We next determine the pressure that gives Nb2AlC (P6_3/mmc) a lattice parameter a of 3.10 Å, within 0.01 Å, through a series of PBE calculations in VASP 6.6.1. Runs are available at 0, 3, 6 and 12 GPa and at no other settings.

At 0 GPa, the starting point, the result is 3.12 Å. The value so far is too high. Since pressure usually shortens the lattice parameters, the next run moved to 6 GPa, which gave 3.08 Å. Following a straight line through the two most recent runs, we expect the target around 3.0 GPa. At 3 GPa, the nearest available setting, we obtain 3.10 Å. This meets the target of 3.10 Å within the tolerance, which concludes the search.